# Dependence of the gap between filled and empty levels of TiGe3O8 (C2/m) on share of O replaced by N

The question is which share of O replaced by N brings the gap between filled and empty levels of TiGe3O8 (C2/m) to 0.763 eV, within 0.030 eV. It is answered by PBEsol calculations carried out with VASP. Runs are available at 0, 4.17, 6.25 and 12.5 % and at no intermediate or further settings.

The run at 6.25 % is the first and gives 0.701 eV.

Because the value is too low and one point does not give the direction, the next run is at 4.17 %. The result is 0.769 eV.

The result is within the tolerance, which ends the search. In total, two runs were needed.

By interpolation between the runs, the value 0.763 eV corresponds to about 4.35 %.